# The pressure at which BaSrZr2O6 (Imm2) reaches a target lattice parameter c

For BaSrZr2O6 (Imm2), we search for the pressure at which the lattice parameter c equals 5.864 Å within 0.007 Å. All runs use rigid-ion Morse in LAMMPS. Only 0, 4, 8 and 16 GPa are available as settings for the runs.

The first run, at 16 GPa, gives 5.772 Å.

The current result is too low. We use the fact that pressure usually shortens the lattice parameters and choose 4 GPa as the next setting. This run gives 5.863 Å.

The result meets the target 5.864 Å within the tolerance, and we stop here after two runs.